We looked for the share of Ir replaced by Rh at which Ir (fcc) has a density of states near the Fermi level of 1.13 states/eV per atom, to within 0.02 states/eV per atom, using r2SCAN in VASP. Calculations could be set up at 0, 25, 50, 75 and 100 % and at no other settings.

A first run was made at 100 % and gave 1.34 states/eV per atom. After the first run at the end of the range gave too high a value, the only settings left were on one side of it. We ran 75 % next. The result was 1.24 states/eV per atom. The last two runs, joined by a straight line, pointed to about 48 %. The next run was at 50 %, the nearest available setting, and gave 1.13 states/eV per atom. It lay within the tolerance, and the search stopped there.

Below, the runs described so far are listed in the order they were carried out.

\begin{tabular}{lr}
\hline
share replaced (\%) & DOS within 0.4 eV of the Fermi level (states/eV per atom) \\
\hline
100 & 1.34 \\
75 & 1.24 \\
50 & 1.13 \\
\hline
\end{tabular}